For V6OsGe (Pm-3), the aim is a density of 8.88 g/cm³, within 0.01 g/cm³, and the strain along [110] under uniaxial stress needed for it is sought through calculations with MACE-MPA-0 in MACE. Runs could be performed at -1.5, 0, +1.5 and +3 % and at no other settings.

The search begins at 0 %, which gives 8.83 g/cm³. The value so far was too low. Since stretching a crystal usually lowers its density, the next run moved to -1.5 %, which gave 8.88 g/cm³. The result falls within the tolerance, which concluded the search.